Locating the pressure that yields a desired lattice parameter a for CaFeSO (Cmc2_1)

Using VASP with PBE, we search for the pressure that brings the lattice parameter a of CaFeSO (Cmc2_1) to 3.72 Å within 0.01 Å. Calculations are available only at 0, 2, 4 and 8 GPa.

At 0 GPa, the initial calculation yields 3.75 Å. 4 GPa is chosen next because the value is too high and pressure usually shortens the lattice parameters. This run gives 3.70 Å.

From a straight line through the last two runs, the target lies near 2.4 GPa. Running at the nearest setting, 2 GPa, yields 3.72 Å. No further adjustment is required, as this result meets the tolerance.

For reference, each run is listed below in order of execution.

| pressure (GPa) | a (Å) |
|---|---|
| 0 | 3.75 |
| 4 | 3.70 |
| 2 | 3.72 |